### Searching crystals that contain niobium for a target longitudinal speed of sound

Which of 11 crystals that contain niobium has a longitudinal speed of sound of 5.9 km/s, within 0.1 km/s? The longitudinal speed of sound is calculated for one candidate at a time, with PET-OMat-S in UPET 0.3.1.

Table of mean nearest-neighbour distances, one per candidate, from earlier calculations:

```json
[
  {"candidate": "Nb4AsP3", "structure": "Pmm2", "mean nearest-neighbour distance (Å)": 2.56},
  {"candidate": "HfNb2C3", "structure": "Immm", "mean nearest-neighbour distance (Å)": 2.27},
  {"candidate": "Nb2Mo3", "structure": "R-3m", "mean nearest-neighbour distance (Å)": 2.76},
  {"candidate": "ZrHfNbNiSi4", "structure": "Pm", "mean nearest-neighbour distance (Å)": 2.49},
  {"candidate": "Nb2C", "structure": "CdI2 type", "mean nearest-neighbour distance (Å)": 2.20},
  {"candidate": "TiNb2N3", "structure": "P2/m", "mean nearest-neighbour distance (Å)": 2.17},
  {"candidate": "HfTaNb2N4", "structure": "Pmm2", "mean nearest-neighbour distance (Å)": 2.22},
  {"candidate": "ZrHf4NbN6", "structure": "P3m1", "mean nearest-neighbour distance (Å)": 2.25},
  {"candidate": "TaNb4N5", "structure": "Amm2", "mean nearest-neighbour distance (Å)": 2.24},
  {"candidate": "NbW4", "structure": "I4/mmm", "mean nearest-neighbour distance (Å)": 2.76},
  {"candidate": "Nb3CN2", "structure": "P-6m2", "mean nearest-neighbour distance (Å)": 2.25}
]
```

Among crystals that contain niobium, a larger mean nearest-neighbour distance mostly goes with a lower longitudinal speed of sound. This is known from earlier results. The search uses it to pick candidates.

The first candidate is ZrHf4NbN6. Its longitudinal speed of sound comes out as 6.1 km/s. Too high. So the next pick has a larger mean nearest-neighbour distance. HfNb2C3, with 2.27 Å, gives 7.2 km/s. The result for HfNb2C3 moved away from the target, against the rule of thumb. The mean nearest-neighbour distance is not all that counts. The search goes on. Since the value was too high, I went for Nb4AsP3, with a larger mean nearest-neighbour distance of 2.56 Å. It came out at 6.8 km/s. The result is above the target. Nb2Mo3 has a larger mean nearest-neighbour distance (2.76 Å) and is tried next. It gives 5.9 km/s. This is the crystal the search was for. The search ends.